The task: find the share of Si replaced by Ge that gives Si (I4/mmm) a Young's modulus of 101.1 GPa, within 1.0 GPa. We calculate with r2SCAN in VASP 6.6.1. We restrict the search to the settings we can compute, which are 0, 37.5, 62.5, 87.5 and 100 %.

At 0 % the calculation gives 129.0 GPa. The first run used a setting at one end of the range and gave a value that is too high. Only settings on one side remain. The next run therefore uses 62.5 %, which gives 116.5 GPa. The direction is right, the step too short. At 100 % the result is 100.8 GPa. This meets the target of 101.1 GPa. The search ends. Interpolation between the runs puts exactly 101.1 GPa at about 99.3 %.